For AlN (wurtzite), the biaxial strain in the (0001) plane is changed until the volume per atom comes to 10.08 Å³, within 0.02 Å³. Method: revPBE+D3(BJ). Program: Quantum ESPRESSO. Runs are available only at -1.5, -0.75, 0, +0.75 and +1.5 %.

Starting at 0 % gives 10.31 Å³. The value so far is too high. Since stretching a crystal usually gives it more volume, the next setting is -0.75 %. It gives 10.20 Å³.

By a straight line through the last two results, the target lies near -1.57 %. So the next run is at -1.5 %. It gives 10.08 Å³. This is within the tolerance. The search ends.